### Matching a chosen ionisation energy within films that contain magnesium

One at a time, 10 films that contain magnesium are calculated with HSE06 in VASP 6.6.1 until one has an ionisation energy of 5.43 eV, within 0.10 eV. The structures used here were relaxed in advance at the PBE level. From earlier calculations, the candidates have the following values of band gap.

| candidate | crystal structure | film | band gap (eV) |
|---|---|---|---|
| Mg2TeS(010) | Cm | 4.3 Å | 3.843 |
| MgZnSe2(10-10) | P6_3mc | 3.6 Å | 3.526 |
| Mg3Bi2(11-20) | P-3m1 | 4.7 Å | 1.470 |
| MgCdTe2(11-20) | R3m | 9.3 Å | 2.631 |
| MgCd2O3(11-20) | P3m1 | 5.2 Å | 2.486 |
| Mg5Se2S3(11-20) | R3m | 4.1 Å | 3.893 |
| SrMg2N2(11-20) | P-3m1 | 5.5 Å | 0.882 |
| MgTi2O5(010) | Cmcm | 9.8 Å | 4.189 |
| BaCaMg4N4(110) | – | 11 Å, Ca at the surface | 0.595 |
| MgHg2Te2Se(100) | I-4m2 | 9.2 Å | 1.551 |

Among films that contain magnesium, a larger band gap has mostly gone with a higher ionisation energy in earlier results. The search uses this as a guide, within films that contain magnesium. The search starts with MgZnSe2(10-10), whose ionisation energy comes out at 6.64 eV. Too high. The next candidate should have a smaller band gap, so MgCd2O3(11-20) (2.486 eV) is tried. It gives 6.37 eV. Above the target, so the search moves to a smaller band gap. MgHg2Te2Se(100), with 1.551 eV, gives 5.82 eV. On a linear estimate the target needs a band gap of about 0.888 eV. Among the remaining candidates, SrMg2N2(11-20) is closest at 0.882 eV. Its result is 3.76 eV. A straight line through the two latest results meets the target at a band gap of about 1.424 eV. Mg3Bi2(11-20) (1.470 eV) is the nearest still untried, and it gives 4.82 eV. The search has come to an end with no match for 5.43 eV. Judging by the results and the rule behind the search, the band gap ought to be between 1.470 eV and 1.551 eV. None of the untried candidates sits in that band. Of those tried, MgHg2Te2Se(100) was nearest, with 5.82 eV.